We search 11 films with (0001) faces for a surface energy of 0.543 J/m², with a tolerance of 0.060 J/m². Candidates are calculated one by one using rigid-ion Morse in LAMMPS 22 Jul 2025. The following table gives the mean nearest-neighbour distance of the candidates, taken from earlier calculations.

| candidate | crystal structure | film | mean nearest-neighbour distance (Å) |
|---|---|---|---|
| TiCoO3(0001) | R-3 | 14.0 Å | 1.9306 |
| TiZnO3(0001) | R-3 | 18.8 Å | 1.9238 |
| ZnSnO3(0001) | R-3 | 4.8 Å | 1.9527 |
| SiO2(0001) | P3_221 | 9.2 Å | 1.5460 |
| Li2MnO2(0001) | P-3m1 | 15.7 Å | 2.0334 |
| MgO(0001) | P6_3/mmc | 6.3 Å | 2.0247 |
| Gd2O3(0001) | P-3m1 | 17.9 Å | 2.3136 |
| MgSnO3(0001) | R-3 | 19.0 Å | 2.0120 |
| MgSiO3(0001) | R-3 | 18.3 Å | 1.7733 |
| MgTiO3(0001) | R-3 | 18.7 Å | 1.8869 |
| Ti3Zn2O8(0001) | R-3m | 9.4 Å | 1.9500 |

Earlier results for films with (0001) faces suggest a rule. Those with a larger mean nearest-neighbour distance mostly show a lower surface energy, and this steers the choice.

1. The first candidate is TiZnO3(0001). Its surface energy comes out as 0.976 J/m².
2. The result exceeds the target. We pick a crystal with a larger mean nearest-neighbour distance, Li2MnO2(0001) at 2.0334 Å, and obtain 0.692 J/m².
3. This is too high, so the next candidate has a larger mean nearest-neighbour distance: Gd2O3(0001), with 2.3136 Å. It gives 0.552 J/m².

With this result the target of 0.543 J/m² is met, and the search among the crystals is complete.